We determine, through calculations with PBE in the unnamed plane-wave code, the pressure at which the density of Ti2NbAlC2 (P3m1) equals 5.18 g/cm³ within 0.02 g/cm³. Because the runs could be performed only at 0, 3, 6, 9 and 12 GPa, the search for the wanted value is restricted to these settings.

Starting at 0 GPa, the calculation returns 5.09 g/cm³. The value so far was too low. Because pressure raises the density, the next run used 6 GPa, which gave 5.26 g/cm³.

Following a linear estimate of about 3.2 GPa from the last two runs, we take the closest available setting, 3 GPa, which gives 5.17 g/cm³. The value is therefore acceptable, and the search concludes after three runs in total.

Each run described in this section appears in the table below, arranged in the order in which it was made.

```
pressure (GPa)  density (g/cm³)
0                          5.09
6                          5.26
3                          5.17
```